Target: a shear modulus of 60.59 GPa, within 2.00 GPa. The candidates are 14 crystals that contain copper. We run EAM calculations in LAMMPS, one crystal after another.

For each candidate, the mean nearest-neighbour distance is known from earlier calculations. The table lists these values.

```
candidate            mean nearest-neighbour distance (Å)
CoCu5Ag2 (P3m1)                                   2.5806
Co4Ni5Cu3 (Pmm2)                                  2.5071
CuPtMo6 (Pm-3)                                    2.5673
Co9CuAg2 (Pm)                                     2.4898
Cu4AgPt (Pm)                                      2.5812
CoNi4Cu (Cm)                                      2.4867
TiTaCu2 (Heusler)                                 2.6578
CuPt2W (P4/mmm)                                   2.6926
Ta7Cu6 (R-3m)                                     2.5955
NiCu3 (Cu3Au type)                                2.5416
Zr3Al3NiCu2 (P-62m)                               2.5962
Fe2CoCu (I4/mmm)                                  2.5275
TaCoCu (Cmcm)                                     2.5095
Fe2CoCu (P2/m)                                    2.5258
```

Among crystals that contain copper, a larger mean nearest-neighbour distance mostly goes with a lower shear modulus. This comes from earlier results. It helps us pick the next candidate.

For Fe2CoCu (I4/mmm), the first candidate, we get 40.51 GPa. The result is below the target. The next candidate should have a smaller mean nearest-neighbour distance. We take CoNi4Cu, whose mean nearest-neighbour distance is 2.4867 Å, and get 71.16 GPa. A straight line through the last two points hits the target near a mean nearest-neighbour distance of 2.5008 Å. The best remaining match is Co4Ni5Cu3, at 2.5071 Å. Its result is 73.35 GPa. Co4Ni5Cu3 went the wrong way. The mean nearest-neighbour distance alone does not decide the outcome. Since the value is too high, we look for a larger mean nearest-neighbour distance. Fe2CoCu (P2/m) has 2.5258 Å. It gives 38.16 GPa. A linear estimate from the last two points suggests a mean nearest-neighbour distance near 2.5139 Å. The closest remaining crystal is TaCoCu, at 2.5095 Å. The result is 59.32 GPa. This crystal meets the target of 60.59 GPa within the tolerance. We stop here, after five runs.